The formation energy of 8 crystals that contain barium is to be calculated with LDA in Quantum ESPRESSO, one candidate at a time, until one meets -2.446 eV/atom within 0.060 eV/atom.

For each candidate, the mean atomic mass is already available, as shown in the following table.

\begin{tabular}{lr}
\hline
candidate & mean atomic mass (u) \\
\hline
BaZn2AsP (P3m1) & 74.80 \\
Ba2TiSnO6 (P4mm) & 53.72 \\
Ba2TaFeO6 (P4/mmm) & 60.74 \\
Ba3PbSe4 (Pm-3m) & 116.88 \\
BaSrHfTiO6 (Pmm2) & 54.73 \\
Ba4Cl5F3 (P-43m) & 65.30 \\
Ba2SbCl (R-3m) & 107.97 \\
Ba6Na2BiSbO12 (R-3) & 63.30 \\
\hline
\end{tabular}

The choice of candidates was guided by earlier results for crystals that contain barium, in which a higher mean atomic mass mostly came with a higher formation energy. For the first candidate, BaSrHfTiO6, the calculation gives -3.641 eV/atom. The result is below the target, so BaZn2AsP, with a higher mean atomic mass of 74.80 u, is calculated next and gives -0.657 eV/atom. From the last two results, a linear estimate suggests a mean atomic mass of about 62.77 u. Among the remaining crystals, Ba6Na2BiSbO12 (63.30 u) lies nearest and gives -2.481 eV/atom. This is the crystal that was sought, and the search ends here.